For TaC (rock salt), the share of C replaced by Si is changed until the volume per atom is 11.4 Å³, within 0.3 Å³. All runs are done with PET-OMat-S in UPET. Only the values 0, 25, 50, 87.5 and 100 % can be sampled in the calculations.

We start at 87.5 %. The result is 16.5 Å³.

Too high so far. To find the direction, a second run is made at 50 %, giving 14.1 Å³.

The last two runs, joined by a straight line, point to about 8 %. At 0 %, the nearest available setting, the result is 11.2 Å³.

The value is within the tolerance. No further runs are needed. The search took three runs.